Finding a target density among crystals of two elements

The question was which of 13 crystals of two elements had a density of 9.22 g/cm³, within 0.30 g/cm³. We calculated the density one candidate at a time, with PBEsol in VASP 6.6.1.

Each candidate came with a known mean atomic mass, shown below.

| candidate | structure | mean atomic mass (u) |
|---|---|---|
| Al3Sn | I4/mmm | 49.91 |
| CoCu5 | C2/m | 62.78 |
| Ge9Sn | Cm | 77.24 |
| CoMo | Pmma | 77.44 |
| Co2Ni | I4/mcm | 58.85 |
| IrRu5 | P-6m2 | 116.26 |
| VRu3 | Cu3Au type | 88.54 |
| FeB4 | Pnnm | 19.82 |
| GdGa | R-3m | 113.49 |
| Li3N | P6/mmm | 8.71 |
| SiGe3 | Cmcm | 61.49 |
| CdO2 | Pa-3 | 48.14 |
| Fe3Si | Pm-3n | 48.91 |

Among crystals of two elements, a higher mean atomic mass had mostly gone with a higher density in earlier results. We used this to choose.

We started with Li3N. It gave 1.33 g/cm³.

Too low. The next candidate needed a higher mean atomic mass. CoMo had 77.44 u and gave 10.31 g/cm³.

A straight line through the last two results put the target at a mean atomic mass of about 69.10 u. Of the crystals left, CoCu5 came nearest, with 62.78 u. It gave 9.32 g/cm³.

That was within the tolerance, so this crystal was the one sought. No more crystals were tried.